### Adjusting pressure to obtain a given lattice parameter a for Cd2Cu2N (P4/mmm)

Calculations with PET-MAD-S 1.6, run in UPET, are used to locate the pressure at which the lattice parameter a of Cd2Cu2N (P4/mmm) comes to 3.868 Å, with a tolerance of 0.003 Å. Calculations are available at 0, 1.5, 3 and 6 GPa and at no other settings.

Starting at 0 GPa gives a value of 3.882 Å. It is known that pressure usually shortens the lattice parameters. Given a value that is too high, the search turns to 1.5 GPa, where the result is 3.879 Å.

According to a straight line through the two most recent results, the target lies at about 7.0 GPa. Since the nearest setting available is 6 GPa, the next run is made there and gives 3.862 Å. A linear estimate from the last two results puts the target near 4.4 GPa. The closest setting that can be used is 3 GPa, where the result is 3.875 Å. Although the results for the neighbouring settings 3 GPa and 6 GPa enclose the target of 3.868 Å, both remain outside the tolerance. The best of them is 6 GPa, which gives 3.862 Å. By linear interpolation the target would be reached at about 4.6 GPa.

For reference, the table below lists every run in the sequence in which it was made.

| pressure (GPa) | a (Å) |
|---|---|
| 0 | 3.882 |
| 1.5 | 3.879 |
| 6 | 3.862 |
| 3 | 3.875 |